For Al3GaSb2As2 (Pm), which strain along [010] under uniaxial stress gives a volume per atom of 26.634 Å³, within 0.020 Å³? Each run is a PET-OMat-S calculation in UPET. Runs can be made only at -1, 0, +1 and +2 %. Settings in between cannot be run.

First run: +1 %, giving 26.901 Å³. Because stretching a crystal usually gives it more volume and the current value is too high, the next setting to try is 0 %. This yields 26.771 Å³. Draw a straight line through the last two results. It meets the target at roughly -1.1 %. Next run: -1 %, giving 26.627 Å³. This lies within the tolerance. The search ends.